The objective is to find, among 13 crystals of three elements, a crystal whose effective hole mass is 0.585 mₑ within 0.070 mₑ. Each candidate is calculated separately with r2SCAN in GPAW 26.7.0.

Values of the minimum direct gap from earlier calculations are available for all candidates and are tabulated below.

| candidate | minimum direct gap (eV) |
|---|---|
| Ca5ZnO6 (P-6m2) | 3.01 |
| Zn3BeS4 (P3m1) | 3.21 |
| AlAgTe2 (I-42d) | 1.69 |
| Ga3In2As5 (Cm) | 0.46 |
| Al5InN6 (P4/mmm) | 4.18 |
| Tl3AsSe3 (R3m) | 0.96 |
| LaNbS4 (C2/c) | 0.88 |
| Ca2ZnO3 (P-6m2) | 2.29 |
| Si3Ge2O10 (Imm2) | 5.49 |
| Cs4HgP2 (R-3m) | 1.32 |
| Si5SnC6 (Cm) | 2.94 |
| Mg5HgS6 (P3m1) | 1.87 |
| CsBaH3 (cubic perovskite) | 2.55 |

Previous results for crystals of three elements suggest that a larger minimum direct gap is mostly accompanied by a larger effective hole mass. The next candidate is chosen on this basis.

A first calculation, for AlAgTe2, gives 0.311 mₑ. The result lies below the target, so Mg5HgS6 is taken next because of its larger minimum direct gap of 1.87 eV. It gives 0.559 mₑ. The search is therefore complete, with this crystal as the result after two runs.